For GaBP2 (P3m1) we seek the biaxial strain in the (0001) plane that brings its in-plane stress to −5.7 GPa, allowing a tolerance of 0.5 GPa. The calculations are run with PBEsol in VASP. We are restricted to the settings -2, -1, +1 and +2 %, since runs are possible at these and at no others.

We begin at −1 % and obtain −2.7 GPa.

Our value is too high at this stage. Since more stretching needs more tensile stress, the next setting to try is −2 %, and it gives −5.5 GPa. We are within the tolerance, so the search is complete.